The aim is to find the thickness of a film with (311) faces at which CaF2 (fluorite) has an electron affinity of 1.055 eV, to within 0.002 eV. The runs use r2SCAN+D4 in the unnamed plane-wave code. Calculations can be done at 6.5, 11.4, 16.3 and 21.2 Å and at no other setting.

We start at 16.3 Å and get 1.062 eV.

The value is above the target. To see which way the setting acts, we try 11.4 Å and get 1.078 eV.

The direction was wrong. A run on the other side, at 21.2 Å, gives 1.056 eV.

This meets the target, and we stop.